Selecting from crystals of three elements by transverse speed of sound

Using tblite with GFN1-xTB, we calculate the transverse speed of sound of one candidate at a time until one of the 10 crystals of three elements comes within 0.300 km/s of 3.263 km/s. The table below lists the mean nearest-neighbour distance of each candidate, taken from earlier calculations.

| candidate | mean nearest-neighbour distance (Å) |
|---|---|
| In3As2P (Pmm2) | 2.60 |
| B3PN2 (I-4m2) | 1.68 |
| SiGeSn2 (P-4m2) | 2.62 |
| AlB4N5 (R3m) | 1.58 |
| Si2Ge5C (P-42m) | 2.29 |
| Si2Ge2Sn (Cm) | 2.46 |
| Al3Ga4As7 (C2) | 2.44 |
| B3PN2 (Cmc2_1) | 1.66 |
| Ag4Br3Cl (Pm-3m) | 2.90 |
| Si7Ge4Sn3 (Cm) | 2.45 |

The search is guided by a trend seen in earlier results for crystals of three elements, where a larger mean nearest-neighbour distance mostly goes with a lower transverse speed of sound.

The first candidate is SiGeSn2, and its transverse speed of sound comes out as 1.775 km/s. Since we are below the target, we move to a smaller mean nearest-neighbour distance. The candidate is Al3Ga4As7 (2.44 Å), and it gives 2.520 km/s. A linear estimate from the last two results points to a mean nearest-neighbour distance near 2.26 Å. The closest remaining candidate is Si2Ge5C (2.29 Å), which gives 2.955 km/s. The result is below the target, so the next candidate should have a smaller mean nearest-neighbour distance. We take B3PN2 (I-4m2), whose mean nearest-neighbour distance is 1.68 Å, and get 8.442 km/s. After four runs, the search ends without a match. The results so far, together with the rule that guided the search, place the wanted crystal at a mean nearest-neighbour distance between 1.68 Å and 2.29 Å, but none of the untried candidates falls in that range. The closest result was that of Si2Ge5C, at 2.955 km/s.